For GaN (wurtzite), the strain along [0001] under uniaxial stress is changed until the mean nearest-neighbour distance comes to 1.965 Å, within 0.001 Å. Method: PBE. Program: Quantum ESPRESSO 7.5. Runs are available only at -3, -2, -1 and 0 %.

At −3 %, the first run gives 1.949 Å.
So far the value is too low. The search moves to −1 % because stretching a crystal usually moves its atoms apart. Result: 1.965 Å.
The run at −1 % gives 1.965 Å, which meets the target. Total: two runs.